The task is to find which of 12 crystals that contain tantalum has a band gap of 3.013 eV, within 0.200 eV. The band gap is calculated for one candidate at a time with HSEsol in VASP. All calculations used geometries relaxed beforehand with r2SCAN. The table below gives the mean atomic mass for each candidate.

```
candidate,mean atomic mass (u)
TaVO5 (P2/m),44.6
BaTaAsO2 (P4/mmm),85.0
YTaNbAlO8 (P2),43.1
LuTaO4 (C2/m),70.0
TaTe4 (P4/mcc),138.3
YTaO4 (Cmmm),55.6
TaNb2VO10 (Pm),41.3
TiTaO4 (Cmmm),48.8
ScTaO4 (C2/m),48.3
Mg2TaAlO6 (Fm-3m),35.3
TaNbN2 (P-6m2),75.5
TaNbN2 (Pmm2),75.5
```

Earlier results show that band gaps of crystals that contain tantalum mostly fall as their mean atomic masses rise. The choice of candidates follows this.

First run: TaNbN2 (Pmm2), with a band gap of 0.000 eV. Too low. Moving to a lower mean atomic mass, the next run is Mg2TaAlO6 (mean atomic mass 35.3 u), with a result of 3.042 eV. This meets the target of 3.013 eV, so the search ends with this crystal after two runs.